## Searching crystals of space group P3m1 that contain nitrogen for a wanted band gap

Among 8 crystals of space group P3m1 that contain nitrogen, we look for one whose band gap comes to 4.15 eV, with a tolerance of 0.10 eV. We compute the band gap candidate by candidate, using r2SCAN in GPAW 26.7.0. For the geometry, we rely on a prior relaxation with PBEsol.

Before the search, we collect the known mean atomic mass of every candidate in a table.

| candidate | mean atomic mass (u) |
|---|---|
| YScAlN3 | 33.8 |
| Al2GaInN4 | 36.8 |
| YScGaN3 | 40.9 |
| Al4GaBN6 | 22.7 |
| GaIn3N4 | 58.8 |
| Ga3AlN4 | 36.5 |
| GaInAsN | 68.4 |
| YScInN3 | 48.5 |

To choose the next candidate, I rely on earlier results for crystals of space group P3m1 that contain nitrogen: those with a higher mean atomic mass mostly have a smaller band gap.

The first candidate is Ga3AlN4, and its band gap is 2.96 eV. To raise the result, we look for a crystal with a lower mean atomic mass. Al4GaBN6, at 22.7 u, gives 4.09 eV. That is close enough to 4.15 eV, and the search ends with this crystal.